Here 11 crystals that contain scandium are searched for a band gap of 1.53 eV, within 0.10 eV, with one candidate at a time calculated by revTPSS in VASP. All structures had first been relaxed with PBEsol. Listed below is the mean atomic mass of every candidate, which is known in advance.

\begin{tabular}{lr}
\hline
candidate & mean atomic mass (u) \\
\hline
YSc3AlInN6 (Pmm2) & 37 \\
YScInN3 (I4mm) & 48 \\
Sc2GaN3 (Immm) & 34 \\
ScAl3Ga2N6 (Cm) & 29 \\
ScGaInN3 (Imm2) & 45 \\
ScTaPb2O6 (Pmm2) & 74 \\
Sc2Ti2O7 (C2/m) & 27 \\
Sc2Ti2Se7 (C2/m) & 67 \\
YScGaN3 (I4mm) & 41 \\
Sc2Ti2S7 (C2/m) & 37 \\
Sc2Al3BN6 (Cm) & 22 \\
\hline
\end{tabular}

For crystals that contain scandium, earlier results indicate that the band gap is mostly smaller where the mean atomic mass is higher. The search uses this as a guide. First comes ScAl3Ga2N6, with a band gap of 3.09 eV. That is too high, so a crystal with a higher mean atomic mass comes next: YScInN3, whose mean atomic mass is 48 u. It gives 0.62 eV. By a linear estimate from the last two results, the target corresponds to a mean atomic mass of about 41 u. The closest remaining candidate, YScGaN3 at 41 u, gives 0.68 eV. That is too low, so a crystal with a lower mean atomic mass comes next: Sc2GaN3, whose mean atomic mass is 34 u. It gives 0.85 eV. No crystal was found. According to the guiding rule and the values computed so far, the wanted structure should have a mean atomic mass between 29 u and 34 u, but no untried candidate has a value in that range. The closest result was the 0.85 eV obtained for Sc2GaN3.